**Reaching a target density in Na5H7Se4O18 (P-1) by varying the biaxial strain in the (010) plane**

The question addressed by these PET-OMat-S+D3(BJ) calculations in UPET is at which biaxial strain in the (010) plane the density of Na5H7Se4O18 (P-1) equals 2.93 g/cm³, within a tolerance of 0.01 g/cm³. Runs can be performed at -1.2, 0, +1.2 and +2.4 %, and at no settings in between.

The search begins at +2.4 %, with a result of 2.89 g/cm³.

At this point the result is too low. It is known that stretching a crystal usually lowers its density. This points the search toward +1.2 %, where the value is 2.93 g/cm³. Since this falls within the tolerance, the search is finished.